To find the biaxial strain in the (110) plane at which Sr2ZrSnO6 (P4/m) attains a band gap of 3.356 eV, within 0.010 eV, we performed a series of PBEsol calculations with VASP 6.6.1. Since runs are possible only at -1, -0.5, 0, +0.5 and +1 %, the answer is restricted to these values.

The search started from 0 %, which gives a value of 3.301 eV. The result lies below the target. Because one run alone does not indicate the direction of change, we carried out a second calculation at -0.5 %, which yields 3.361 eV.

The result is thus within the tolerance, and the search concluded after two runs in total. An interpolation between the calculated points places the exact value of 3.356 eV at approximately -0.458 %.